The question was at which biaxial strain in the (0001) plane the band gap of GaInS2 (R3m) reaches 1.871 eV, within 0.050 eV. We answered it with HSE06@PBE calculations in GPAW. Structure relaxation had been done in advance, with PBE+D3(BJ). Only the settings -2, -1, 0, +1 and +2 % were available for the runs.

The search began at 0 %. The result was 1.650 eV. Too low. With only one point the direction was unclear, so we ran a second calculation at +2 %, which gave 1.137 eV.

From a linear estimate through the last two runs, the target lay at about -0.9 %. We ran the nearest available setting, -1 %, and got 1.897 eV. With that, the target was met and the search was closed.